We calculate the density of 13 crystals that contain tellurium one by one with PBEsol in the unnamed plane-wave code until one lands within 0.10 g/cm³ of 6.90 g/cm³.

The table below lists the known mean atomic mass of each candidate.

```
candidate     structure  mean atomic mass (u)
K2Te       antifluorite                 68.60
HgTe        zinc blende                164.09
MoTe2               R3m                117.05
SnTe3             Fm-3m                125.38
HgTe          rock salt                164.09
TiTe2            P4/mmm                101.02
PbTe2          fluorite                154.13
SnTeO3              R3c                 58.86
Sb2Te3      tetradymite                125.26
PbTe2              Imm2                154.13
PdTe          NiAs type                117.01
SnTe          rock salt                123.16
BiTe               R-3m                168.29
```

The choice draws on earlier results for crystals that contain tellurium: where the mean atomic mass is higher, the density is mostly higher as well. The search begins with SnTe. Its density comes out at 6.58 g/cm³. Below target. Next comes SnTe3, with a higher mean atomic mass (125.38 u), and the result is 7.58 g/cm³. That is too high, so the next candidate has a lower mean atomic mass: Sb2Te3, at 125.26 u. It gives 6.96 g/cm³. This crystal fits the target of 6.90 g/cm³, and the search stops here.